Screening crystals that contain gallium for a target band gap

Calculations with HSE06 in VASP are used to identify which of 9 crystals that contain gallium has a band gap of 1.498 eV, within 0.070 eV. The candidates are treated one at a time. The crystal structures used here had previously been relaxed with r2SCAN.

Prior to the search, the mean atomic mass of each candidate is known. These values are given below.

```
candidate    structure  mean atomic mass (u)
AlGa2In2P5         R3m                 55.09
AlGaIn2BSb5         C2                 94.60
Ga2BAs3           P3m1                 62.50
Al2GaInSbP3         P1                 56.65
Ga2CuPS2         I-4m2                 49.68
AlGaInP3          I4mm                 50.74
Ga7Sb2As4P         R3m                 75.87
Ga7Pd3           Im-3m                 80.73
AlGaIn2N4         P3m1                 47.80
```

The choice is guided by earlier results for crystals that contain gallium, in which those with a higher mean atomic mass mostly have a smaller band gap. Starting with Ga2CuPS2, the calculation gives a band gap of 1.641 eV. This is too high, so a crystal with a higher mean atomic mass is taken next: AlGa2In2P5, whose mean atomic mass is 55.09 u. It gives 1.769 eV. Contrary to expectation from the rule of thumb, the result for AlGa2In2P5 moved away from the target. The mean atomic mass is thus only a partial guide, and the search goes on. As the value exceeds the target, the next candidate is chosen with a higher mean atomic mass. This is Ga2BAs3 (62.50 u), which yields 0.835 eV. A straight line through the last two results puts the target at a mean atomic mass of about 57.24 u. Al2GaInSbP3 comes nearest among those left, at 56.65 u. It gives 1.466 eV. Having reached the target after four runs, the search ends with this crystal.